This section determines the biaxial strain in the (11-20) plane for which Bi4Se3 (R-3m) has a volume per atom of 30.71 Å³, with a tolerance of 0.08 Å³. The calculations were done with VASP 6.6.1 at the PBE+D3(BJ) level. Runs are limited to 0, +1, +2 and +3 %.

At +1 %, the calculated value is 30.16 Å³. The current result is too low. Since stretching a crystal usually gives it more volume, the next run uses +3 %, on the side this indicates. It gives 30.93 Å³.

The linear estimate is +2.4 %. The next run is therefore at +2 %, and it gives 30.52 Å³. The target of 30.71 Å³ falls between the results for +2 % and +3 %, which are neighbouring settings, but neither result is within the tolerance. No available setting meets the target. The nearest result is 30.52 Å³, from +2 %. A straight line between the two results gives 30.71 Å³ at about +2.5 %.